## Adjustment of biaxial strain in the (0001) plane to a target minimum direct gap in Al4C3 (R-3m)

This section determines, by calculation with WC in ABINIT 10.8.3, the biaxial strain in the (0001) plane that gives Al4C3 (R-3m) a minimum direct gap of 1.955 eV to within 0.002 eV. All calculations use structures relaxed beforehand with PBEsol. At settings other than -1.5, 0, +1.5 and +3 %, no runs could be done.

The search begins at 0 %, where the result is 1.949 eV. Being too low, the result calls for a change of setting whose direction is not yet known. The run at −1.5 % gives 1.954 eV. The deviation from the target is now within the tolerance, and the search is concluded.